**Finding the share of Ge replaced by Si that gives Ge2CO2 (I-4m2) the desired lattice parameter a**

At which share of Ge replaced by Si does the lattice parameter a of Ge2CO2 (I-4m2) come to 2.94 Å, within 0.01 Å? The question was answered with PBE+D3(BJ) calculations carried out in VASP 6.6.1. Runs are available at 0, 25, 50, 75 and 100 % and at no other settings, which means the setting in question can only be one of these.

At 50 %, the first value obtained is 3.04 Å.

As the result is too high and the direction of change is not yet known, the next run is placed at 100 %, which yields 2.94 Å.

With 2.94 Å at 100 %, the target of 2.94 Å is met, after two runs in total.